Search among crystals of four elements for a given minimum direct gap

Using r2SCAN in VASP, candidates from 9 crystals of four elements are calculated in turn to find a minimum direct gap of 2.506 eV, within 0.100 eV. The candidates, with volume per atom as known from earlier calculations:

\begin{tabular}{lr}
\hline
candidate & volume per atom (Å³) \\
\hline
In4GeP2Te (I-42m) & 29.0 \\
Y2TaNbO8 (Immm) & 13.3 \\
MgSc4ZnO8 (F-43m) & 12.0 \\
La2YSc3O9 (P3m1) & 13.2 \\
Ga2In2SbP3 (Amm2) & 25.0 \\
Hf4CoIr3Sb4 (P-43m) & 20.2 \\
ZnCd3Se2S2 (P3m1) & 25.6 \\
Mg4TiSnO8 (F-43m) & 10.9 \\
YScIn2N4 (P4mm) & 12.9 \\
\hline
\end{tabular}

Among crystals of four elements, a larger volume per atom has mostly gone with a smaller minimum direct gap in earlier results, so that guides which candidate to try.

First candidate: MgSc4ZnO8, with a minimum direct gap of 4.185 eV. That is too high, so the next candidate should have a larger volume per atom: Ga2In2SbP3, with 25.0 Å³, which gives 0.156 eV. Since the value is too low, Y2TaNbO8 is tried next for its smaller volume per atom of 13.3 Å³. It gives 2.858 eV. Since the value is too high, Hf4CoIr3Sb4 is tried next for its larger volume per atom of 20.2 Å³. It gives 1.335 eV. Y2TaNbO8 gave the closest result, 2.858 eV. By the rule guiding the search and the results so far, the wanted crystal needs its volume per atom between 13.3 Å³ and 20.2 Å³. No untried candidate is in that window, so the search stops after four runs.